**Screening crystals of space group R3 for a target minimum direct gap**

Task: find which of 12 crystals of space group R3 has a minimum direct gap of 1.10 eV, within 0.10 eV. The minimum direct gap is calculated for one candidate at a time, with r2SCAN+rVV10 in the unnamed code.

Volume per atom for each candidate, known from earlier calculations:

| candidate | volume per atom (Å³) |
|---|---|
| Li2NbBiO6 | 11.617 |
| GaAsP2S6 | 22.600 |
| Lu4ScAl2GaO12 | 11.398 |
| ZnIn2SnO6 | 11.938 |
| MgHf2ZnO6 | 11.396 |
| SnSb2O6 | 14.513 |
| PbSb2O6 | 14.422 |
| HfTiZn2O6 | 10.768 |
| GaAsP2Te6 | 30.267 |
| MgZnGe2O6 | 9.708 |
| Cd2SiGeO6 | 10.733 |
| Li2VBiO6 | 10.825 |

In earlier results for crystals of space group R3, volume per atom and minimum direct gap mostly move in opposite directions. A larger volume per atom points to a smaller minimum direct gap. The next candidate is picked on that basis.

The first run is on SnSb2O6. It gives 2.53 eV.

Too high. We choose GaAsP2S6, with a larger volume per atom of 22.600 Å³. It gives 1.25 eV.

The result is above target. We move to a larger volume per atom and pick GaAsP2Te6 (30.267 Å³). Result: 0.52 eV.

Summary after three runs: the wanted crystal should have a volume per atom from 22.600 Å³ to 30.267 Å³. This estimate comes from the results and the search rule. No remaining candidate fits the interval. The best result was 1.25 eV, for GaAsP2S6.